The question addressed by these PBEsol calculations in FLEUR is at which pressure the band gap of NiCl2 (R-3m) equals 0.687 eV, within a tolerance of 0.009 eV. The calculations start from structures that had previously been relaxed with PBE+D3(BJ). Only the settings 0, 1.5, 3 and 4.5 GPa were available for the runs.

A first calculation at 0 GPa returns 0.865 eV. The opening run sat at one end of the available settings, and the value it produced was too high. The remaining candidates all lie on one side, so 3 GPa comes next. Its result is 0.743 eV. A straight line through the last two runs reaches the target at about 4.4 GPa. The nearest available setting is 4.5 GPa, which gives 0.683 eV. Since this falls within the tolerance, the search is finished.